Which of 14 crystals that contain niobium has a maximum zone-centre phonon frequency without LO shift of 570.86 cm⁻¹ (tolerance 20.00 cm⁻¹)? Candidates are evaluated sequentially with MACE-MPA-0 in MACE 0.3.16.

For guidance, the already known mean atomic mass of the candidates is tabulated below.

| candidate | structure | mean atomic mass (u) |
|---|---|---|
| HfNb2Pb3O9 | Cmmm | 75.3 |
| NbGe2Sb | R3m | 90.0 |
| ZrNbSiGe | Pmmm | 71.2 |
| NbWSi3Ge | Amm2 | 72.3 |
| TaNb | P4/nmm | 136.9 |
| Nb3CS2 | P-3m1 | 59.1 |
| HfNb3C4 | Pmmn | 63.2 |
| Sr3NbRu2O9 | Cmmm | 46.8 |
| Nb3MoN4 | Pm-3m | 53.8 |
| Hf2NbMoC4 | Cmm2 | 74.2 |
| YbNb2O6 | P4/mmm | 50.5 |
| BaSr2Nb3O9 | P4/mmm | 49.0 |
| NbAl5Pt2 | I4/mmm | 77.2 |
| ZrHfNbPb3O9 | P3m1 | 75.2 |

For crystals that contain niobium, a lower maximum zone-centre phonon frequency without LO shift is mostly found together with a higher mean atomic mass, according to earlier results. Candidates are chosen accordingly.

The search starts with Sr3NbRu2O9: 694.24 cm⁻¹. The next candidate, Nb3CS2, has a higher mean atomic mass of 59.1 u, chosen because the last result was too high. Its result is 578.83 cm⁻¹. The target of 570.86 cm⁻¹ is met by Nb3CS2, with 578.83 cm⁻¹, after two runs in total.